**Pressure and the band gap of TaAlO4 (P-4m2)**

The task is to find the pressure at which the band gap of TaAlO4 (P-4m2) reaches 4.770 eV, within 0.010 eV. G0W0@PBE calculations in ABINIT 10.8.3 provide the answer. We relax all structures with PBE before these calculations. We can run calculations only at 0, 4, 8, 12 and 16 GPa.

At 0 GPa, the first run yields 4.594 eV. Because the first run sits at an end of the range and falls short, the search continues on the one remaining side. Setting 8 GPa follows and yields 4.720 eV. From the last two runs, a linear estimate gives about 11.2 GPa. The closest setting is 12 GPa, and it gives 4.774 eV. This is close enough to 4.770 eV to meet the tolerance, so no further runs follow.